Our question concerns As (R-3m): which strain along [1-100] under uniaxial stress yields a density of 6.017 g/cm³ within 0.005 g/cm³? We proceed by running LDA calculations in VASP. Calculations are available only at -2.4, -1.2, 0, +1.2 and +2.4 %, so the answer has to be one of these settings.

A first calculation at 0 % yields 6.062 g/cm³. The value so far is too high. Since stretching a crystal usually lowers its density, the next setting to try is +2.4 %, which gives 6.015 g/cm³. We have thus reached 6.017 g/cm³ within the tolerance, and the search finishes here. Interpolation between the calculated points puts the setting for exactly 6.017 g/cm³ at about +2.30 %.